At which strain along [010] under uniaxial stress does the volume per atom of ZnHgS2 (Cm) come to 22.389 Å³, within 0.020 Å³? We answer this with PBEsol calculations in VASP. Only the settings -3, -1.5, 0, +1.5 and +3 % are available for runs.

The first result, at 0 %, is 22.189 Å³. It is known that stretching a crystal usually gives it more volume. With the value too low, the next setting is +1.5 %, and it gives 22.298 Å³.

A linear estimate from the last two runs puts the target near +2.8 %. We run at +3 %, the closest available setting, and get 22.397 Å³. The target, 22.389 Å³, is met within tolerance. Search complete.